We sought the crystal among 12 crystals of three elements whose band gap is 5.231 eV, within 0.200 eV. The band gap was calculated for one candidate at a time with PBE+D3 in SIESTA 5.4.2. All structures were first relaxed with PBE, a method other than the one used here. The mean atomic mass of each candidate is already known and is listed below.

```
candidate  structure  mean atomic mass (u)
Sn2Bi2O7       Fd-3m                  69.8
Mg3B2O6         Pnnm                  17.3
In5Sb2As3         C2                 104.2
CsClO4         F-43m                  38.7
Al3InO6           R3                  29.2
Al2AsP            Cm                  40.0
Ga3In4As7        R3m                  85.2
Mg3B2S6         Pnnm                  26.1
Al5InP6         P31m                  36.3
Ga4As3P         Amm2                  66.8
Si3SnO8         Immm                  27.6
Mg3B2Se6        Pnnm                  51.7
```

The search is guided by a trend seen in earlier results for crystals of three elements. In these, a higher mean atomic mass is mostly accompanied by a smaller band gap.

We started with Al2AsP, which gave 1.480 eV.

Since the value was below the target, we chose a crystal with a lower mean atomic mass. The choice was Mg3B2O6, at 17.3 u, which gave 5.167 eV.

It is therefore the crystal that was looked for. The search required two runs.